Picking a crystal from films with (010) faces that contain tungsten by its work function

One of 11 films with (010) faces that contain tungsten is wanted with a work function of 4.85 eV, within 0.01 eV. Candidates are calculated one at a time with PBE, using Quantum ESPRESSO.

Each candidate's mean nearest-neighbour distance has been calculated before, and those values are collected below.

```
candidate	crystal structure	film	mean nearest-neighbour distance (Å)
NbW2Mo(010)	Imm2	4.5 Å	2.64
TaW2(010)	Fmmm	6.9 Å	2.75
Ta2ReW2Mo(010)	–	14 Å, Re at the surface	2.70
VW3Si8(010)	Immm	11.8 Å	2.55
NbW2(010)	Cmmm	4.5 Å	2.63
W2Si3Ge(010)	Amm2	6.9 Å	2.54
W3SiGe5(010)	Fmm2	21.2 Å	2.62
NbWSi4(010)	Cmmm	16.1 Å	2.59
TaWMo(010)	Fmm2	11.5 Å	2.73
CoWP(010)	Pnma	3.8 Å	2.30
NbW(010)	Cmmm	9.1 Å	2.74
```

In earlier calculations on films with (010) faces that contain tungsten, a larger mean nearest-neighbour distance has mostly been accompanied by a larger work function, which gives the search a sensible direction.

First in line is TaWMo(010), with a calculated work function of 4.65 eV.

Being too low, the result points towards a larger mean nearest-neighbour distance, so TaW2(010) is tried next. Its mean nearest-neighbour distance is 2.75 Å, and it yields 4.85 eV.

With that, the target of 4.85 eV is met within the tolerance, and the search has found its crystal after two runs.